### Which biaxial strain in the (001) plane gives the wanted strain normal to the plane for ZnHgPb6Se8 (P2/m)

For ZnHgPb6Se8 (P2/m), I need the biaxial strain in the (001) plane that brings the strain normal to the plane to 1.46 %, within 0.20 %. The runs use MACE-MPA-0 in MACE. The available settings are -2.4, -1.2, +1.2 and +2.4 %, and nothing in between.

At +2.4 % the result is −1.72 %. The value so far is too low. Since a crystal that is stretched in a plane usually gets thinner across it, I moved to −1.2 %, which gave 0.74 %. A straight line through the last two runs reaches the target at about −2.3 %. The nearest setting available is −2.4 %, which gives 1.39 %. That meets the target: −2.4 %, with 1.39 %.

Below are all runs, in the order in which I ran them.

| strain (%) | normal strain (%) |
|---|---|
| 2.4 | −1.72 |
| −1.2 | 0.74 |
| −2.4 | 1.39 |